ZrMoS4 (P2/m): dependence of the mean nearest-neighbour distance on pressure

Target: a mean nearest-neighbour distance of 2.442 Å (tolerance 0.002 Å) for ZrMoS4 (P2/m), adjusted through the pressure. Method: optB88-vdW, CP2K. The computed settings are restricted to 0, 2, 4 and 8 GPa.

The search starts at 0 GPa, with a result of 2.475 Å. It is known that pressure usually brings the atoms closer together. As the value so far is too high, the next run used 2 GPa and yielded 2.466 Å. The last two results, connected by a straight line, meet the target at about 7.3 GPa. At 8 GPa, the closest available setting, the result is 2.443 Å. The result agrees with the target of 2.442 Å within the tolerance, so no further runs were made.